### Which biaxial strain in the (0001) plane brings the elastic constant C13 of Si3Sn (P3m1) to its target value

We have been determining, by calculation with PBEsol in Quantum ESPRESSO 7.5, which biaxial strain in the (0001) plane gives Si3Sn (P3m1) an elastic constant C13 of 37.15 GPa to within 0.80 GPa. Our runs are restricted to -2, -1, 0, +1 and +2 %, which means any answer must come from among these points.

The search opened with a run at 0 %, which gave 32.70 GPa.

That was lower than wanted, but one run could not show which way to go, so we probed at +2 % as well and found 26.40 GPa.

A linear estimate from the latest two points places the target at roughly -1.4 %, and the run at the nearest setting, -1 %, returned 36.64 GPa.

This lies within the tolerance, so the search ended here after three runs.